### Exercise: choosing among crystals that contain palladium by maximum atomic spin moment

Problem: 11 crystals that contain palladium are candidates for a maximum atomic spin moment of 2.031 μB, within 0.060 μB. We calculate them one by one with PW91 in GPAW. All crystal structures had first been relaxed with PBEsol.

Below, density of states near the Fermi level for each candidate, taken from earlier calculations.

```
candidate           DOS within 0.2 eV of the Fermi level (states/eV per atom)
Fe6CoPd (Amm2)                                                           0.78
Co2Pd5Pt (Pm)                                                            1.06
Fe2Co2Ni3Pd (Pmm2)                                                       0.73
MnFePdSi (F-43m)                                                         0.42
MnFePd (P3m1)                                                            0.89
Fe2Ni2Pd3Pt (Pmm2)                                                       0.81
MnFeNi3Pd3 (Amm2)                                                        0.67
MnCo2Pd5 (Pm)                                                            0.96
Co2Ni3PdRu2 (Pmm2)                                                       1.55
FeCo2Pd5 (Pm)                                                            0.90
CoPd (CsCl type)                                                         1.58
```

Earlier results for crystals that contain palladium show that a higher density of states near the Fermi level mostly goes with a smaller maximum atomic spin moment. This guides the choice.

First, CoPd. Its maximum atomic spin moment comes out as 1.932 μB. Since the value is too low, Co2Ni3PdRu2 follows, its density of states near the Fermi level being lower at 1.55 states/eV per atom. It yields 1.408 μB. The result for Co2Ni3PdRu2 moved away from the target, against the rule of thumb, so density of states near the Fermi level is not all that counts. The search goes on. To bring the value up, we choose a lower density of states near the Fermi level. Co2Pd5Pt has 1.06 states/eV per atom and gives 2.037 μB. Its value matches 2.031 μB within the tolerance, so this is the crystal looked for.